Effective electron mass screening of crystals of four elements

Goal: pick, from 11 crystals of four elements, a crystal with an effective electron mass of 1.12 mₑ within 0.04 mₑ. The effective electron mass comes from PBEsol runs in the unnamed code, one candidate at a time.

The following table gives the band gap of the candidates, taken from earlier calculations.

```
candidate    structure  band gap (eV)
Mg4ZnCdO6           Pm           2.42
TaNbP2O10           Pm           1.89
Cs2AgSbCl6       Fm-3m           1.13
LaLuY2O6            Pm           3.94
RbAgB2F8          Amm2           3.65
KAl4IO6         P6/mmm           1.63
Al2Ag2TeSe3         C2           1.01
LaYSc2O6        P4/mmm           2.53
Mg2ZnC3N6         C2/m           2.88
Y2ScGaN4            Pm           1.55
YAl2InN4         P-42m           1.31
```

Within crystals of four elements, a larger band gap mostly means a larger effective electron mass, as earlier results show. This trend steers the selection.

First, Y2ScGaN4 yields 0.40 mₑ. The result falls short of the target. We move to a larger band gap and take Mg2ZnC3N6 (2.88 eV), which yields 0.96 mₑ. To raise the value, we pick a crystal with a larger band gap, RbAgB2F8 at 3.65 eV. It gives 0.89 mₑ. Against expectation, RbAgB2F8 shifts the result away from the target. We conclude that band gap alone does not control it and continue. To raise the value, we pick a crystal with a larger band gap, LaLuY2O6 at 3.94 eV. It gives 1.13 mₑ. This crystal fits the target of 1.12 mₑ, and the search stops here.